This section looks for a crystal among 14 sheets that contain sulfur whose electron affinity is 5.18 eV, within 0.10 eV. Candidates are calculated one after another with LAK in VASP. For the crystal structures, a prior relaxation with PBEsol was used.

For each candidate, the band gap is already known from earlier calculations:

| candidate | band gap (eV) |
|---|---|
| PtSnSe2S2 | 1.14 |
| Bi4Sb2Te4S5 | 1.00 |
| ZrSnS4 | 0.90 |
| WMo3S8 | 1.97 |
| GeS | 1.73 |
| HfSn3S8 | 1.65 |
| Zr2Sn2Se5S3 | 0.37 |
| In2Sb6Te5Se6S | 0.74 |
| HfSnS4 | 1.00 |
| W3MoS8 | 2.04 |
| In8Te2Se5S | 2.26 |
| SnPHS3 | 2.48 |
| ZrHfSe2S2 | 0.95 |
| Pb4S3O | 1.05 |

Guided by earlier results for sheets that contain sulfur, the search assumes that a larger band gap mostly means a smaller electron affinity.

First in line is WMo3S8, with an electron affinity of 4.14 eV. Since the value is below the target, a candidate with a smaller band gap is chosen: PtSnSe2S2, at 1.14 eV. Its result is 4.66 eV. Too low. The search turns to ZrSnS4, whose band gap of 0.90 eV is smaller, and finds 6.11 eV. A linear estimate from the last two results gives a band gap of about 1.05 eV. With 1.05 eV, Pb4S3O is the closest of the remaining crystals, and it yields 2.90 eV. By a linear estimate from the last two results, the target corresponds to a band gap of about 0.94 eV. Among those left, ZrHfSe2S2 is nearest with 0.95 eV. It gives 5.16 eV. The search ends here, since this crystal meets the target of 5.18 eV.